One candidate at a time, the surface energy of 13 films that contain nitrogen is calculated with PBE in SIESTA 5.4.2 until one comes to 3.13 J/m² within 0.10 J/m². Earlier calculations supply the mean nearest-neighbour distance for the candidates, tabulated here.

| candidate | crystal structure | film | mean nearest-neighbour distance (Å) |
|---|---|---|---|
| Ca2N(11-20) | R-3m | 3.6 Å | 2.2014 |
| InN(001) | rock salt | 13.9 Å | 2.3463 |
| Sn3N4(0001) | P6_3/m | 5.2 Å | 2.0620 |
| Ti4C3N(11-20) | R-3m | 7.6 Å | 2.0842 |
| ScN(001) | rock salt | 11.3 Å | 2.2097 |
| MoN(11-20) | WC type | 10.0 Å | 2.1416 |
| AlN(110) | rock salt | 5.7 Å | 1.9241 |
| TaN(11-20) | WC type | 7.3 Å | 2.1547 |
| TiN(110) | rock salt | 6.0 Å | 2.0176 |
| ScInN2(010) | Pmmn | 6.9 Å | 2.2624 |
| HfN(001) | rock salt | 6.8 Å | 2.2139 |
| Zr3N2(0001) | R-3c | 5.2 Å | 2.1153 |
| YInN2(110) | P4/mmm | 4.8 Å | 2.3087 |

The choice is guided by earlier results for films that contain nitrogen: where the mean nearest-neighbour distance is larger, the surface energy is mostly lower. Candidate one is Zr3N2(0001): 2.43 J/m². The last result is too low, so a crystal with a smaller mean nearest-neighbour distance comes next: TiN(110), at 2.0176 Å. It gives 2.83 J/m². Drawing a straight line through the last two points gives a mean nearest-neighbour distance of roughly 1.9443 Å. Nearest among the rest is AlN(110) (1.9241 Å), yielding 3.17 J/m². The search ends with this crystal, which meets the target after three runs.